## Value of the thickness of a hydrogen-capped film with (11-20) faces for a chosen electron affinity in SiGe (P-3m1)

The electron affinity of SiGe (P-3m1) should reach 3.36 eV, within 0.02 eV. The thickness of a hydrogen-capped film with (11-20) faces needed for this is found from HSEsol calculations in VASP. All structures come from an earlier relaxation with PBE. Calculations are available only at the following settings: 5.9, 7.9, 9.9 and 11.9 Å.

Starting at 9.9 Å, the value comes out as 3.30 eV. The result lies below the target, and one run cannot show which way to move. The run at 5.9 Å gives 2.96 eV. The change moved away from the target. A run on the other side, at 11.9 Å, gives 3.37 eV. This is within the tolerance, which ends the search after three runs.